### Finding the pressure that gives Na2Pb2I3Cl3 (P-4m2) a target lattice parameter a

Target: a lattice parameter a of 5.6676 Å for Na2Pb2I3Cl3 (P-4m2), within 0.0100 Å. I vary the pressure and calculate with PBE, using Quantum ESPRESSO. Only 0, 0.5, 1 and 2 GPa can be computed, so I stay with those.

The first run, at 0 GPa, gives 5.8121 Å.

So far the result is too high. I know that pressure usually shortens the lattice parameters. That points to 1 GPa, and there I got 5.6705 Å. This result is within the tolerance, so no further runs are needed.